Calculations with PBEsol in VASP 6.6.1 were used to locate the thickness of a film with (110) faces at which the band gap of MgO (rock salt) came to 2.180 eV, within 0.010 eV. Only the settings 4.5, 8.9, 13.4 and 17.9 Å were available for the calculations.

The starting point was 4.5 Å, with a result of 1.305 eV. Since the opening run at an outermost setting fell short of the target, the search continued on the one remaining side, with 8.9 Å, which yielded 2.070 eV. Since the last change was in the correct direction but too small, we continued to 13.4 Å and obtained 2.151 eV. The last step went in the right direction but not far enough, so the next run was made further on, at 17.9 Å. It gave 2.180 eV. This met the target of 2.180 eV within the tolerance, completing the search after four runs.